### Adjusting biaxial strain in the (001) plane to reach a set density for BAs (zinc blende)

PBEsol calculations in Quantum ESPRESSO are used to find at which biaxial strain in the (001) plane the density of BAs (zinc blende) equals 4.991 g/cm³, within 0.010 g/cm³. The accessible settings are limited to 0, +1, +2 and +3 %, and no intermediate values can be run.

At +1 %, the first run gives 5.137 g/cm³.
It is known that stretching a crystal usually lowers its density. With the current value too high, the search moves to +3 %, and the run returns 4.992 g/cm³.
This is within the tolerance of the target, and the search ends.